### Finding the biaxial strain in the (001) plane that gives Sn3Pb5Se8 (P2/m) the wanted volume per atom

Using PET-OMat-S in UPET, I search for the biaxial strain in the (001) plane at which the volume per atom of Sn3Pb5Se8 (P2/m) equals 29.9 Å³, within 0.1 Å³. I can only run the calculation at the following settings: -2, -1, 0, +1 and +2 %.

I begin at 0 %, which gives 29.2 Å³. My result is too low at this point. Since stretching a crystal usually gives it more volume, the next setting should be +2 %. It gives 29.9 Å³. With this I have reached 29.9 Å³ within the tolerance, after two runs in all.